### Biaxial strain in the (0001) plane required for a given density in SrAg4SbP (R3m)

Task: find the biaxial strain in the (0001) plane at which SrAg4SbP (R3m) has a density of 7.834 g/cm³ (tolerance 0.010 g/cm³). Calculations are run with PBEsol in VASP 6.6.1. Only the settings -3, -2, -1 and 0 % are available for calculation.

Run 1, at 0 %: 7.656 g/cm³.

The value so far is too low. Since stretching a crystal usually lowers its density, the next setting was taken on the side this indicates: -2 %, which gave 7.834 g/cm³.

The value is within the tolerance, and the search was stopped here, after two runs.